Among 8 crystals of space group F-43m, I looked for one with a longitudinal speed of sound of 3.470 km/s, within 0.100 km/s, calculating the longitudinal speed of sound with PET-OMat-S in UPET 0.3.1 for one candidate at a time. For each candidate, the volume per atom has been calculated previously and is given in the following table.

| candidate | volume per atom (Å³) |
|---|---|
| Li2CuPb | 16.8 |
| K2InTl | 34.9 |
| LiNdMgHg | 24.3 |
| Co4WMo | 12.0 |
| Li2CuGe | 13.2 |
| Cr4GeS8 | 16.3 |
| GaFe4S8 | 16.5 |
| Li2CuSn | 15.6 |

The search was guided by a trend seen in earlier results for crystals of space group F-43m, namely that a larger volume per atom mostly comes with a lower longitudinal speed of sound. The first candidate was LiNdMgHg, for which the longitudinal speed of sound came out as 2.834 km/s. Since this falls short of the target, I turned to a crystal with a smaller volume per atom, namely Li2CuPb (16.8 Å³), and obtained 3.312 km/s. Joining the last two results by a straight line suggests a volume per atom of about 14.3 Å³. I took Li2CuGe (13.2 Å³), the nearest of those left, and obtained 4.998 km/s. On a straight line through the two latest results, the target corresponds to a volume per atom of about 16.5 Å³. Among the remaining crystals, GaFe4S8 is closest at 16.5 Å³. It gave 4.945 km/s. I regret that the search ended without finding a crystal that meets the requirement. By the rule that guided it and by the results obtained, the volume per atom of the wanted crystal should fall between 16.5 Å³ and 16.8 Å³. No untried candidate lies in that interval. Of all the crystals computed, Li2CuPb came closest, with 3.312 km/s.